# Finding a crystal with a given maximum atomic orbital moment among point defects in crystals that contain oxygen

We have 10 point defects in crystals that contain oxygen. We want one with a maximum atomic orbital moment of 0.217 μB, give or take 0.009 μB. Each candidate is calculated separately with PBEsol+SOC in VASP. Keep in mind how the structures were prepared. They were relaxed earlier with HSE06.

We already know the maximum atomic spin moment for every candidate from earlier calculations. Here they are.

```
candidate     crystal structure                       defect  max. spin moment of an atom (μB)
ScVO4                    I4_1/a   In-doped, cell of 24 atoms                              0.51
SnO2                   P4_2/mnm   As-doped, cell of 24 atoms                              0.35
SrTiO3                   I4/mcm   Si-doped, cell of 40 atoms                              0.45
LiH3C3N3ClO3                R3m  H vacancy, cell of 27 atoms                              0.40
PbTiO3                     P4mm                        25% V                              0.89
La2MgHfO6                P2_1/c                      8.33% N                              0.49
LiTaO3                      R3c                       25% Ga                              0.52
BaLa2PdO5                P4/mbm   Fe-doped, cell of 36 atoms                              1.92
YTaO4                      C2/c   Mo-doped, cell of 24 atoms                              0.74
SiO2                     P3_221   Ir-doped, cell of 27 atoms                              0.63
```

The maximum atomic spin moment is a good guide here. For point defects in crystals that contain oxygen, earlier results show that a larger maximum atomic spin moment mostly means a larger maximum atomic orbital moment. We choose candidates with this in mind.

We start with the H vacancy in LiH3C3N3ClO3. The calculation gives 0.010 μB. The target is higher than this. We move to a crystal with a larger maximum atomic spin moment. That is Mo-doped YTaO4, at 0.74 μB. The result is 0.037 μB. The value lies below the target. The next candidate should have a larger maximum atomic spin moment. PbTiO3 with 25% V has 0.89 μB, and it gives 0.043 μB. This result is too low. So we pick a crystal with a larger maximum atomic spin moment. We choose Fe-doped BaLa2PdO5, whose maximum atomic spin moment is 1.92 μB. It gives 0.219 μB. This crystal is the one we wanted. The search ends after four runs.